The aim is to find, among 9 crystals that contain scandium, one with an effective hole mass of 1.434 mₑ within 0.080 mₑ. Candidates are calculated one by one using PBE in Quantum ESPRESSO 7.5. Earlier calculations give the following values of band gap for the candidates.

| candidate | structure | band gap (eV) |
|---|---|---|
| Sc2PbS4 | Pnma | 1.6 |
| ScAlIn2N4 | Cm | 1.2 |
| ScAlP2 | P3m1 | 1.7 |
| ScSbO4 | Cmmm | 1.4 |
| YSc2In2N5 | R-3m | 1.3 |
| Sc5Ga2N7 | C2/m | 0.5 |
| YScGaN3 | P3m1 | 0.9 |
| Sc2AsPO8 | I-4m2 | 3.9 |
| ScGaInN3 | Imm2 | 1.0 |

Earlier results for crystals that contain scandium show that those with a larger band gap mostly have a larger effective hole mass, and this guides the choice of the next candidate.

First, ScSbO4 is calculated, giving 1.729 mₑ. Since the value is too high, ScAlIn2N4 is tried next because of its smaller band gap of 1.2 eV. Its result is 1.395 mₑ. With this result inside the tolerance, the crystal sought has been found.